We look for the pressure that brings the lattice parameter c of ScHO2 (Cmc2_1) to 4.0243 Å, allowing a tolerance of 0.0020 Å. The calculations use rev-vdW-DF2 in Quantum ESPRESSO 7.5. Calculations are available only at 0, 2, 4 and 6 GPa, so the answer has to be one of these settings.

At 6 GPa, the starting point, the result is 4.0106 Å. With the value too low, the relevant fact is that pressure usually shortens the lattice parameters. Accordingly the next run uses 2 GPa, giving 4.0214 Å. The linear estimate from the last two runs is about 0.9 GPa. The nearest setting we can use is 0 GPa, giving 4.0296 Å. No available setting meets the tolerance. The neighbouring settings 0 GPa and 2 GPa bracket 4.0243 Å, yet both miss it. 2 GPa comes closest, with 4.0214 Å, and linear interpolation puts the target at roughly 1.3 GPa.